## The mean nearest-neighbour distance of crystals of space group P4/mmm that contain bromine and the choice of a suitable crystal

Among 13 crystals of space group P4/mmm that contain bromine, one is sought whose mean nearest-neighbour distance equals 3.30 Å within 0.04 Å. The candidates are calculated one after the other with LDA in VASP 6.6.1. The table below lists the mean atomic mass of each candidate, which is already known.

```
candidate	mean atomic mass (u)
CsPbI2Br	135
Mg2SnPBr3	63
CsPbBr2Cl	107
CsPbBr2F	104
CsPbIBr2	125
Tl2IBr	154
CsPbHBr2	100
Mg2PbBiBr3	101
WBrO2	74
Mg2PbPBr3	75
TiBr2O	56
RbNaPb2Br6	100
Mg2PbSbBr3	88
```

Earlier results for crystals of space group P4/mmm that contain bromine show that those with a higher mean atomic mass mostly have a larger mean nearest-neighbour distance. This guides the choice of candidates. Starting with Mg2PbSbBr3, the calculated mean nearest-neighbour distance is 2.88 Å. The value is too low. Taking CsPbIBr2 next, whose mean atomic mass is 125 u and thus higher, gives 3.17 Å. The last two results, joined by a straight line, point to a mean atomic mass of about 142 u. The nearest candidate left is CsPbI2Br (135 u), which gives 3.23 Å. A straight line through the last two results puts the target at a mean atomic mass of about 147 u. Of the crystals left, Tl2IBr comes nearest, with 154 u. It gives 3.30 Å. This lies within the tolerance, and the crystal is accordingly the one sought.